Screening crystals that contain silicon for a chosen value of Debye temperature

The question is which of 11 crystals that contain silicon reaches a Debye temperature of 343.82 K within 9.00 K. Each candidate gets its own r2SCAN+rVV10 calculation in the unnamed code. Earlier calculations give the following volume per atom for the candidates:

```
candidate,structure,volume per atom (Å³)
BaSr3Si8,R32,23.6
Ba3SrSi8,R32,24.7
MgSiAs2,I-42d,23.2
SiPbO3,Cmcm,11.0
Ba2SiN2Cl2,C2/m,25.8
Y2Si2O7,P2_1/c,12.8
Y2Si2O7,P2_1/m,12.7
MgSiP2,I-42d,20.7
MgSiAsP,I2_12_12_1,21.9
MgSiO3,R3c,8.3
SiGe,wurtzite,21.1
```

I rely on a trend seen in earlier results for crystals that contain silicon: those with a larger volume per atom mostly have a lower Debye temperature.

Starting with SiPbO3, I obtain a Debye temperature of 452.87 K. Too high, so I move to a larger volume per atom and pick Y2Si2O7 (P2_1/c) (12.8 Å³). The result is 570.08 K. With Y2Si2O7 (P2_1/c) the value went the wrong way, contrary to the rule of thumb. The volume per atom alone does not decide it, and I go on. To bring the value down I go to a larger volume per atom: MgSiP2 at 20.7 Å³ gives 485.89 K. To bring the value down I go to a larger volume per atom: Ba3SrSi8 at 24.7 Å³ gives 352.56 K. So this is the one, found after four runs.